## The formation energy of crystals of space group P4/nmm that contain fluorine: selecting a candidate with a desired value

Which of 12 crystals of space group P4/nmm that contain fluorine has a formation energy of −4.259 eV/atom, to within 0.100 eV/atom? To answer this, the formation energy is calculated with PET-MAD-S 1.6 in UPET 0.3.1 for one candidate at a time. Each candidate is listed below with its mean atomic mass, which does not need to be calculated.

| candidate | mean atomic mass (u) |
|---|---|
| CaCdBiF | 95 |
| BaCdAsF | 86 |
| BaSrF4 | 50 |
| CaCdPF | 51 |
| BaAgSeF | 86 |
| PbBrF | 102 |
| BaBrF | 79 |
| PbClF | 87 |
| SrCaF4 | 34 |
| CaZnBiF | 83 |
| CaMgBiF | 73 |
| BaClF | 64 |

Previous results for crystals of space group P4/nmm that contain fluorine indicate that the formation energy is mostly higher where the mean atomic mass is higher. This relation informs the selection.

For BaClF, the first candidate, the calculation yields −3.667 eV/atom. This result is too high, so a crystal with a lower mean atomic mass is taken next: BaSrF4, with a mean atomic mass of 50 u. It gives −4.237 eV/atom. Accordingly, this is the crystal that was looked for, and no further candidates need be examined.